# Worked example: choosing from crystals of space group I-42m by maximum atomic spin moment

Here we search 11 crystals of space group I-42m for a maximum atomic spin moment of 4.41 μB, allowing 0.10 μB either way. Every calculation is an r2SCAN run in VASP, made for one candidate before moving on.

We begin with the volume per atom of each candidate, known from previous calculations and set out below.

| candidate | volume per atom (Å³) |
|---|---|
| FeCu2SnSe4 | 22.958 |
| RbV2BiO6 | 11.550 |
| CoCu2PbSe4 | 23.330 |
| Cu2SiO4 | 11.426 |
| MnCu2SnTe4 | 29.375 |
| BaCaRu2O6 | 12.281 |
| KLaRu2O6 | 12.136 |
| Mn2GaAgSe4 | 25.198 |
| CoCu2GeTe4 | 26.504 |
| CoCu2GeSe4 | 21.330 |
| CoCu2SnSe4 | 22.632 |

In earlier results for crystals of space group I-42m, those with a larger volume per atom have mostly had a larger maximum atomic spin moment, so we choose candidates with this in mind.

The search opens with CoCu2GeTe4, which gives 2.21 μB. Too low, so a larger volume per atom is wanted. We take MnCu2SnTe4 (29.375 Å³), which yields 4.33 μB. With this result we have found the crystal sought, and the search ends.